The aim here is to find the biaxial strain in the (100) plane for which LaZnSbS (P4/nmm) has a mean nearest-neighbour distance of 2.749 Å, to within 0.003 Å. Calculations were carried out with the unnamed code at the PBE level. Runs are available at -4.5, -3, -1.5 and 0 % and at no other settings.

Starting at 0 %, we obtain 2.809 Å.

The current value is too high. As stretching a crystal usually moves its atoms apart, the appropriate next setting is −1.5 %, and this yields 2.788 Å.

From the last two runs, a linear estimate puts the target at approximately −4.3 %. At −4.5 %, the closest available setting, the value is 2.750 Å.

This meets the target within the tolerance, and the search is therefore complete.

The runs discussed in this section are tabulated below in order of execution.

| strain (%) | mean nearest-neighbour distance (Å) |
|---|---|
| 0 | 2.809 |
| −1.5 | 2.788 |
| −4.5 | 2.750 |